Which of the 15 crystals that contain germanium has a mean nearest-neighbour distance of 1.82 Å, to within 0.05 Å? The mean nearest-neighbour distance is calculated for one candidate at a time with MACE-MPA-0 in MACE 0.3.16.

The candidates, with their known values of mean atomic mass, are as follows.

<table>
<tr><th>candidate</th><th>structure</th><th>mean atomic mass (u)</th></tr>
<tr><td>LaYGe2O7</td><td>C2</td><td>44.1</td></tr>
<tr><td>Ge2CO6</td><td>C2</td><td>28.1</td></tr>
<tr><td>YGeSn</td><td>Cmcm</td><td>93.4</td></tr>
<tr><td>MgCdGe2As4</td><td>I-4</td><td>72.7</td></tr>
<tr><td>PdPtSiGe</td><td>Pc</td><td>100.6</td></tr>
<tr><td>TiGeO4</td><td>F-43m</td><td>30.7</td></tr>
<tr><td>GaAuGeTe4</td><td>I-4</td><td>121.4</td></tr>
<tr><td>YTaSiGe</td><td>Pc</td><td>92.6</td></tr>
<tr><td>Y4Pt4Ge3Sn</td><td>P-43m</td><td>122.7</td></tr>
<tr><td>SiGeO4</td><td>Pmmm</td><td>27.5</td></tr>
<tr><td>RbRu2Ge2</td><td>Fddd</td><td>86.6</td></tr>
<tr><td>ZrSi2GeO8</td><td>R3m</td><td>29.0</td></tr>
<tr><td>ZrGeSn2O8</td><td>I-4</td><td>44.1</td></tr>
<tr><td>FeGePb</td><td>P4/mbm</td><td>111.9</td></tr>
<tr><td>ZrHfSiGe</td><td>Pmmm</td><td>92.6</td></tr>
</table>

In earlier results for crystals that contain germanium, crystals whose mean atomic mass is higher mostly have a mean nearest-neighbour distance that is larger as well. This trend steers the search.

First, YTaSiGe is calculated, giving 2.60 Å.

Since the value is too high, TiGeO4 is tried next because of its lower mean atomic mass of 30.7 u. Its result is 1.76 Å.

Too low. The next choice is LaYGe2O7, whose mean atomic mass of 44.1 u is higher, and it yields 1.87 Å.

This is the crystal the search was looking for, so it ends here.